### Crystals of space group P-3m1 with a given volume per atom

For 10 crystals of space group P-3m1, the question is which one has a volume per atom of 11.55 Å³ within 0.60 Å³. Runs use SevenNet-0 with SevenNet 0.13.0, one crystal at a time. The mean atomic mass is already known for each candidate:

| candidate | mean atomic mass (u) |
|---|---|
| Fe2Si | 46.59 |
| Sr2ZrHfS6 | 63.73 |
| MgPb2F6 | 61.41 |
| Ti4Al2CN | 33.93 |
| Co2RuSi6 | 43.05 |
| Zr2HfO6 | 50.77 |
| Mg4ZnCdO6 | 30.92 |
| LaLu2BiO6 | 79.38 |
| YbMg2Bi2 | 127.92 |
| Li13Sn5 | 37.99 |

The candidates are crystals of space group P-3m1. Earlier results for crystals of space group P-3m1 indicate that a higher mean atomic mass mostly comes with a larger volume per atom, and this guides which candidate is tried.

1. A first calculation for Fe2Si yields 10.76 Å³.
2. The result falls short of the target. Next is MgPb2F6, whose mean atomic mass is higher at 61.41 u, and it gives 15.55 Å³.
3. By linear estimate from the last two results, the target lies near a mean atomic mass of 49.03 u. The closest remaining candidate, Zr2HfO6 at 50.77 u, gives 11.21 Å³.

The search stops here, since this crystal meets the target. Total: three runs.